Which of 10 crystals of space group R3 has an effective hole mass of 1.357 mₑ, within 0.080 mₑ? To find out, we calculate the effective hole mass of one candidate after another with PBEsol in VASP. The table below gives the band gap of the candidates, as obtained in earlier calculations.

```
candidate    band gap (eV)
LuAlGa2S6              1.3
Li16TaNbP8O            1.8
ZnCd5S6                1.2
Al2S3                  1.9
Ag6SbPSe6              0.6
NaNb2HO6               2.8
Hf2ZnHgO6              1.7
Sc2SnPbO6              2.3
Sc2Al5InO12            4.2
Al3In3WO12             2.8
```

Among crystals of space group R3, a larger band gap has mostly gone together with a larger effective hole mass in earlier results. The search uses this as a guide.

1. For ZnCd5S6, the first crystal calculated, the result is 0.334 mₑ.
2. To bring the value up, we go to a larger band gap. The candidate Li16TaNbP8O, at 1.8 eV, gives 1.151 mₑ.
3. A straight line through the last two results places the target at a band gap of about 2.0 eV. The closest remaining candidate is Al2S3 (1.9 eV), which gives 1.367 mₑ.

This is the crystal that was looked for, so the search ends here.